Among 9 crystals of space group P4/mmm, we look for one with an elastic constant C44 of 105 GPa, to within 2 GPa. Each candidate is calculated in turn with EAM, using LAMMPS. From earlier calculations we already know the mean nearest-neighbour distance of every candidate. They are collected here.

```
candidate  mean nearest-neighbour distance (Å)
Al5Ni                                    2.759
FeNiPdPt                                 2.591
Au6PdPt                                  2.844
MgAuPd6                                  2.766
Ti2CoCu                                  2.651
FeCo2Pd                                  2.595
Fe2CoNi5                                 2.504
Co6WMo                                   2.534
AlFeNi6                                  2.490
```

Earlier results for crystals of space group P4/mmm show that those with a larger mean nearest-neighbour distance mostly have a lower elastic constant C44, and this guides the choice.

The search begins with FeNiPdPt, whose elastic constant C44 turns out to be 87 GPa.

We are below the target, so we move to a smaller mean nearest-neighbour distance and take Fe2CoNi5 (2.504 Å). The result is 113 GPa.

The straight line through the two most recent results meets the target at a mean nearest-neighbour distance near 2.531 Å. So Co6WMo is next, at 2.534 Å, and it gives 98 GPa.

Here the search comes to an end, and without a result. What the computations and the guiding rule tell us is that the mean nearest-neighbour distance of the wanted crystal lies between 2.504 Å and 2.534 Å. None of the candidates still untried sits in that range. For reference, the closest we got was 98 GPa, for Co6WMo, across three runs in total.